At what share of Se replaced by S does the lattice parameter a of SnPbSe2 (P4/mmm) reach 4.2191 Å, within 0.0070 Å? Calculations with PBEsol in GPAW answer this question. The available runs are limited to 0, 25, 50, 75 and 100 %.

The first run, at 50 %, gives 4.1909 Å.

The value falls short of the target. To learn the direction, we try 25 %, which gives 4.2221 Å. This value is close enough to the target of 4.2191 Å. No further run is needed.